Calculations with r2SCAN+D3(BJ) in the unnamed code determine the minimum direct gap of 12 crystals of space group Cm, one at a time, until one comes to 0.97 eV, within 0.04 eV.

Earlier calculations provide the volume per atom of all candidates. They are listed here.

```
candidate   volume per atom (Å³)
Bi3SbTe6                    34.5
GaInAsP                     23.8
Sn4Se5S3                    25.1
ZrHf3Se3S5                  23.6
In3TeSeS                    31.2
WMo3Se6S2                   19.9
YGaIn2N4                    15.0
WMoO4                       11.3
Ga4AsP3                     20.6
In2SbBr                     33.9
W2MoSeS5                    18.4
WMoTe2S2                    22.1
```

Earlier data on crystals of space group Cm show that the minimum direct gap is mostly smaller where the volume per atom is larger. This holds for crystals of space group Cm and directs the search.

A first calculation for Ga4AsP3 yields 1.83 eV. The result exceeds the target. Bi3SbTe6, whose volume per atom is larger at 34.5 Å³, follows and gives 0.59 eV. The last two results, joined by a straight line, point to a volume per atom of about 30.2 Å³. In3TeSeS, at 31.2 Å³, is the closest left and gives 0.91 eV. Since the value is below the target, GaInAsP is chosen for its smaller volume per atom of 23.8 Å³. Its result is 0.79 eV. Against expectation, GaInAsP gives a value further from the target. The volume per atom is not the whole story, and further candidates follow. Since the value is below the target, WMoTe2S2 is chosen for its smaller volume per atom of 22.1 Å³. Its result is 1.09 eV. A straight line through the last two results puts the target at a volume per atom of about 22.8 Å³. ZrHf3Se3S5 comes nearest among those left, at 23.6 Å³, and gives 0.95 eV. This is the crystal sought. The search took six runs.